Search over biaxial strain in the (0001) plane for the volume per atom of GaInSe2 (P-3m1)

At which biaxial strain in the (0001) plane does GaInSe2 (P-3m1) reach a volume per atom of 26.9 Å³, within 0.1 Å³? Runs with PBE+D3(BJ) in VASP answer this. Runs are possible only at -2.4, -1.2, 0, +1.2 and +2.4 %.

The first calculation, at −2.4 %, returns 26.0 Å³.

Current result: too low. Because stretching a crystal usually gives it more volume, −1.2 % is the setting to try next. The run gives 26.5 Å³.

Drawing a line through the last two results gives about −0.2 %. At 0 % the result is 26.9 Å³.

That meets the target of 26.9 Å³ within tolerance. Search closed after three runs.